Using UPET with PET-OMat-S, I looked for the pressure at which the volume per atom of Ca2TiCrO6 (P4/mmm) came to 10.842 Å³, allowing a deviation of 0.040 Å³. Runs were possible at 0, 4, 8 and 12 GPa and at no other settings.

I started at 8 GPa, which gave 10.930 Å³. Since pressure lowers the volume per atom and the current value was too high, the next run went to 12 GPa. That run gave 10.723 Å³. The target of 10.842 Å³ could not be reached with the available settings. It sat between the results for the adjacent settings 8 GPa and 12 GPa, neither of which was within the tolerance. 8 GPa was the closer one, at 10.930 Å³, and linear interpolation suggested about 9.7 GPa.